Among 10 crystals that contain fluorine, one with a shear modulus of 27.89 GPa is sought, within 1.00 GPa. The shear modulus comes from PBEsol runs in ABINIT, one candidate after the other. Below is the formation energy for each candidate, as found in earlier calculations.

```
candidate,structure,formation energy (eV/atom)
KMgF3,cubic perovskite,-3.292
KSnF3,cubic perovskite,-2.377
RbSnF3,cubic perovskite,-2.412
LiMgF3,cubic perovskite,-3.089
LiF,wurtzite,-2.932
MgAgF3,cubic perovskite,-2.433
CsSnF3,cubic perovskite,-2.453
CsPbF3,cubic perovskite,-2.525
CsSrF3,cubic perovskite,-3.424
NaMgF3,cubic perovskite,-3.186
```

Earlier results for crystals that contain fluorine suggest that a higher formation energy usually comes with a lower shear modulus. The search uses this.

Starting with LiF gives 20.41 GPa. Too low. Next comes NaMgF3, with a lower formation energy of -3.186 eV/atom. Result: 44.71 GPa. A straight line through the last two results puts the target at a formation energy of about -3.010 eV/atom. LiMgF3 comes nearest among those left, at -3.089 eV/atom, and gives 42.23 GPa. After three runs, no match has been found. The results and the guiding rule place the formation energy of the wanted crystal between -3.089 eV/atom and -2.932 eV/atom, but no untried candidate lies in that interval. The nearest value came from LiF: 20.41 GPa.